# Matching a set value of density of states near the Fermi level in a screen of films that contain iridium

The question addressed was which of 11 films that contain iridium attains a density of states near the Fermi level of 0.67 states/eV per atom, within 0.04 states/eV per atom. The density of states near the Fermi level was calculated successively for single candidates, using PBEsol with Quantum ESPRESSO.

The table below gives the mean nearest-neighbour distance of each candidate, as obtained in earlier calculations.

```
candidate         crystal structure                    film  mean nearest-neighbour distance (Å)
Al5Ni2IrRu2(110)               P4mm                   8.4 Å                                 2.49
RhIr(0001)                        –  9 Å, Ir at the surface                                 2.65
IrRu2(0001)               CdI2 type                  19.7 Å                                 2.64
PtIrSi2(010)                 P2_1/m                   5.3 Å                                 2.35
IrGe(010)                      Pnma                   3.6 Å                                 2.42
Pd3Ir(010)                   P2_1/m                   3.9 Å                                 2.55
IrSi2(111)                 fluorite                   9.8 Å                                 2.43
ScIr3(111)               Cu3Au type                   6.7 Å                                 2.69
CoNiIrSi6(11-20)               P3m1                   5.8 Å                                 2.30
ZrIr2MoSi2(100)              Pmn2_1                   5.7 Å                                 2.44
NiPt2Ir(010)                      –  8 Å, Ni at the surface                                 2.55
```

The selection is guided by earlier results for films that contain iridium, in which a larger mean nearest-neighbour distance mostly went with a higher density of states near the Fermi level. A first calculation for Pd3Ir(010) gave 1.58 states/eV per atom. The value exceeds the target. Accordingly, PtIrSi2(010), whose mean nearest-neighbour distance is smaller at 2.35 Å, was calculated next and yielded 0.43 states/eV per atom. Drawing a straight line through the previous two results pointed to a mean nearest-neighbour distance of about 2.39 Å. Among those left, IrGe(010) (2.42 Å) was closest. Its result was 0.65 states/eV per atom. The target of 0.67 states/eV per atom is thus met within the tolerance, and the search is concluded after three runs.